**Finding the right pressure for a chosen minimum direct gap in CdF2 (fluorite)**

The goal is a minimum direct gap of 6.42 eV for CdF2 (fluorite), give or take 0.01 eV. The question is what pressure gets there. We use G0W0@PBE calculations in ABINIT to find out. Before these calculations, the structures had been relaxed with r2SCAN. Runs were possible at a fixed set of settings only. These were 0, 1.5, 3 and 4.5 GPa.

The search begins at 0 GPa, with a result of 6.35 eV.

The first run sat at one end of the range of settings, and its value was too low. That leaves only settings on one side. The next run uses 1.5 GPa. It gives 6.40 eV.

That step went the right way but not far enough. So we go on to 4.5 GPa. It gives 6.50 eV.

Somewhere between 1.5 GPa and 4.5 GPa is the right setting. We test 3 GPa and get 6.45 eV.

The search ends without a match. The target of 6.42 eV lies between the results for 1.5 GPa and 3 GPa, two neighbouring settings. Neither result is within the tolerance. The closest is 1.5 GPa, with 6.40 eV. A straight line between the two results reaches the target at about 2.1 GPa.